**Which of the crystals that contain lanthanum has the wanted formation energy**

Which of 14 crystals that contain lanthanum has a formation energy of -3.54 eV/atom, within 0.10 eV/atom? The formation energy is calculated for one candidate at a time with r2SCAN in VASP. For each candidate, the mean nearest-neighbour distance is already known from earlier calculations. The values follow.

```
candidate,structure,mean nearest-neighbour distance (Å)
LaLuIn2O6,I-42m,2.1651
La2Pt2SiGe,Imm2,2.6955
SrLaFe2O5,P4/mmm,2.1250
La4NiO8,Cmmm,2.0927
LaO,rock salt,2.5715
CsLaTi2O6,P4/mmm,2.1413
La3Y3TaNbO14,P1,2.1062
LaCuSeO,P4/nmm,2.4407
La2AlFeO6,C2/m,2.0135
LaCd4,I4/mmm,2.9360
LaYSc2O6,R32,2.1249
La4ZrSi2O12,R-3,1.9615
La3In,Cu3Au type,3.5899
LaGa3,Cu3Au type,3.1454
```

The candidates are crystals that contain lanthanum. In earlier results for such crystals, a larger mean nearest-neighbour distance mostly went with a higher formation energy. This rule guides the search.

The search starts with CsLaTi2O6. The result is -3.25 eV/atom. The value is too high. So the next pick is La2AlFeO6, whose mean nearest-neighbour distance is smaller, at 2.0135 Å. It gives -3.23 eV/atom. Against the rule of thumb, La2AlFeO6 moved the result further from the target. The mean nearest-neighbour distance alone does not settle it. The search continues. As the result exceeds the target, we turned to a crystal with a smaller mean nearest-neighbour distance, namely La4ZrSi2O12 (1.9615 Å), which yields -3.52 eV/atom. This is the crystal that was sought. The search ends.